Among 10 crystals of space group Cm, we are looking for a band gap of 1.55 eV, within 0.06 eV, calculating one candidate after another with rSCAN in VASP 6.6.1. Before these calculations, we relaxed all structures with PBE. The mean atomic mass is already known for every candidate and is listed below.

<table>
<tr><th>candidate</th><th>mean atomic mass (u)</th></tr>
<tr><td>Bi3Sb</td><td>187.17</td></tr>
<tr><td>Al3GaB2As6</td><td>51.82</td></tr>
<tr><td>Si3Ge5Pb2</td><td>86.18</td></tr>
<tr><td>Ga2In3Sb2P3</td><td>82.03</td></tr>
<tr><td>MgZn5O6</td><td>37.27</td></tr>
<tr><td>SrTaNb2C6</td><td>52.64</td></tr>
<tr><td>GaAlSb2</td><td>85.06</td></tr>
<tr><td>AlInO3</td><td>37.96</td></tr>
<tr><td>Ga4InAs4P</td><td>72.44</td></tr>
<tr><td>Cd4HgTe3S2</td><td>109.71</td></tr>
</table>

Among crystals of space group Cm, a higher mean atomic mass has mostly gone with a smaller band gap in earlier results, so that is our guide here.

First up is Si3Ge5Pb2, with a band gap of 0.00 eV.

The value is too low, so we went for MgZn5O6, which has a lower mean atomic mass of 37.27 u. It gives 1.53 eV.

So this is the crystal we were looking for, and the search ends after two runs.